## Which biaxial strain in the (0001) plane gives MoS2 (P6_3/mmc) the density we want?

At which biaxial strain in the (0001) plane does the density of MoS2 (P6_3/mmc) reach 5.140 g/cm³, to within 0.020 g/cm³? Calculations with LDA in VASP can answer that. The calculations can only be run at a fixed set of settings: -2, -1, 0, +1 and +2 %.

At 0 %, the starting point, the result is 5.210 g/cm³.

The result so far is too high, and physics points the way: stretching a crystal usually lowers its density. Moving accordingly to +1 % gives 5.129 g/cm³. Close enough: the search is complete.